### Picking a crystal by maximum zone-centre phonon frequency without LO shift from among crystals that contain magnesium

The question here is which of 11 crystals that contain magnesium has a maximum zone-centre phonon frequency without LO shift of 340.0 cm⁻¹, within 10.0 cm⁻¹. We calculate the maximum zone-centre phonon frequency without LO shift one candidate at a time with SevenNet-0 in SevenNet. Each candidate's bulk modulus is already known from earlier calculations, and the table collects them:

```
candidate          bulk modulus (GPa)
Sr2MgSb2 (Cmc2_1)                  30
Mg2Ni3B (R-3m)                    144
CaYbMg4Bi4 (C2/m)                  28
Mg3Zn2CdS6 (Pm)                    58
MgZn5Se3S3 (P3m1)                  59
Mg3CdO4 (P2/m)                    147
Mg2Cu3O5 (R3m)                    115
MgSe (wurtzite)                    47
Mg4TeSe3 (P3m1)                    41
MgInAsSe (R3m)                     41
NaMgPt4 (P-6)                     137
```

Earlier results for crystals that contain magnesium show that those with a higher bulk modulus mostly have a higher maximum zone-centre phonon frequency without LO shift, and we use this to guide the choice.

1. Starting with Mg4TeSe3, the maximum zone-centre phonon frequency without LO shift is 288.3 cm⁻¹.
2. This is below the target. The next crystal is Mg3Zn2CdS6, whose bulk modulus of 58 GPa is higher. It gives 338.2 cm⁻¹.

This is the crystal we were looking for, so the search ends here.